For TiN (rock salt), the share of Ti replaced by Zr is changed until the mean nearest-neighbour distance comes to 2.193 Å, within 0.009 Å. Method: PBEsol. Program: Quantum ESPRESSO 7.5. Runs are available only at 0, 25, 50, 75 and 100 %.

At 25 %, the first run gives 2.157 Å. That is too low. One run does not show which way to go. A second run is made at 50 %. It gives 2.198 Å. This meets the target of 2.193 Å. No further runs.